The goal is a formation energy of -1.8671 eV/atom, within 0.0900 eV/atom, found among 10 crystals that contain scandium. The formation energy of each candidate is calculated in turn with PBE in VASP. We have the mean nearest-neighbour distance for all candidates from earlier calculations. They are listed here.

```
candidate           mean nearest-neighbour distance (Å)
La2YScO6 (R3)                                      2.20
Sc3GaTe5Se (Pm)                                    2.75
Sc5AlN6 (P31m)                                     2.06
YSc6N7 (Immm)                                      2.26
YScAl2O6 (P3m1)                                    2.03
Sc2GaInSe6 (P-3m1)                                 2.67
Sc4AlGa3N8 (P-4)                                   2.00
ScCdAg2 (Heusler)                                  2.94
SrSc2HfO6 (R32)                                    2.05
Sc2ZrGeO7 (Cmc2_1)                                 1.96
```

Among crystals that contain scandium, a larger mean nearest-neighbour distance has mostly gone with a higher formation energy in earlier results. That guides the choice here.

We start with La2YScO6 and get -3.4962 eV/atom.

That is below the target. A crystal with a larger mean nearest-neighbour distance should help, so Sc3GaTe5Se (2.75 Å) is next, giving -1.0113 eV/atom.

Drawing a straight line through the last two results, the target should lie near a mean nearest-neighbour distance of 2.56 Å. The closest remaining candidate is Sc2GaInSe6 (2.67 Å), which gave -0.8906 eV/atom.

This time the mean nearest-neighbour distance misled, and the result for Sc2GaInSe6 moved away from the target. The search goes on. Since the result is too high, we turn to YSc6N7, which has a smaller mean nearest-neighbour distance (2.26 Å). It gives -1.8590 eV/atom.

Found it after four runs. The search ends.